Goal: a band gap of 2.01 eV ± 0.06 eV among 11 films that contain mercury. Candidates are calculated one by one (r2SCAN, VASP).

Known mean nearest-neighbour distances of the candidates, from earlier calculations:

```
candidate	crystal structure	film	mean nearest-neighbour distance (Å)
Cd5HgS6(010)	Cm	18.9 Å	2.52
CaHg(110)	CsCl type	10.5 Å	3.21
ZnHgSeS(11-20)	R3m	4.0 Å	2.36
ZnHgTeS(11-20)	P3m1	6.5 Å	2.41
Mg3HgSe2S2(11-20)	P3m1	10.4 Å	2.47
Cu2HgI4(101)	I-42m	16.2 Å	2.60
Mg4HgTe5(100)	I-4	10.2 Å	2.75
HgCdTe2(11-20)	R3m	4.7 Å	2.76
HgS(110)	zinc blende	10.4 Å	2.52
Cd4HgS5(11-20)	R3m	6.2 Å	2.49
KHgSe(001)	C2/m	14.5 Å	2.94
```

Earlier results for films that contain mercury show that those with a larger mean nearest-neighbour distance mostly have a smaller band gap. This guides the choice. First: HgCdTe2(11-20), giving 1.90 eV. The result is too low. Mg4HgTe5(100), with the smaller mean nearest-neighbour distance of 2.75 Å, follows and gives 1.99 eV. This crystal is therefore the answer, found after two runs.